To find which of 10 crystals of space group Immm has a formation energy of −2.260 eV/atom within 0.050 eV/atom, I calculated the candidates one by one using SIESTA at the RPBE level.

The mean atomic mass of each candidate is already known and is listed below.

```
candidate,mean atomic mass (u)
La3Ge2N3O4,55.67
ZrSi2SnO8,32.84
La3Si2N3O4,48.24
Zr2HfTi2N5,52.67
ZrHfSi2O8,37.82
Al2Ni,37.55
HfSi2GeO8,36.27
La3Sn2N3O4,63.35
HfTi3O8,37.51
HfTi4N5,44.00
```

Earlier results for crystals of space group Immm show that those with a higher mean atomic mass mostly have a higher formation energy, and I used this to guide the choice.

I began with La3Sn2N3O4, which gave −1.548 eV/atom. With the result too high, a lower mean atomic mass was called for, and Zr2HfTi2N5 (52.67 u) came next, giving −1.726 eV/atom. To bring the value down, I chose La3Si2N3O4, whose mean atomic mass is lower at 48.24 u. Its result was −2.085 eV/atom. I estimated the required mean atomic mass at about 46.08 u with a straight line through the last two points. HfTi4N5, at 44.00 u, was the closest match left and gave −1.741 eV/atom. The result for HfTi4N5 moved away from the target, against the rule of thumb, so the mean atomic mass is not all that counts. With the result too high, a lower mean atomic mass was called for, and HfSi2GeO8 (36.27 u) came next, giving −2.280 eV/atom. That places the crystal within the tolerance, and the search among the candidates ended there.